The task is to find the biaxial strain in the (0001) plane at which SiGe (P-3m1) has a mean nearest-neighbour distance of 2.428 Å, within 0.001 Å, using PET-OMat-S in UPET 0.3.1. The choice is limited to 0, +1, +2 and +3 %, since runs are possible only there.

The search starts at 0 %, which gives 2.417 Å.

So far the result is too low, and stretching a crystal usually moves its atoms apart. The search therefore continues with +2 %, giving 2.439 Å.

By a straight line through the last two points the target lies at about +1.0 %. The run at +1 %, nearest to it, gives 2.428 Å.

The search therefore ends, since the result is within the tolerance.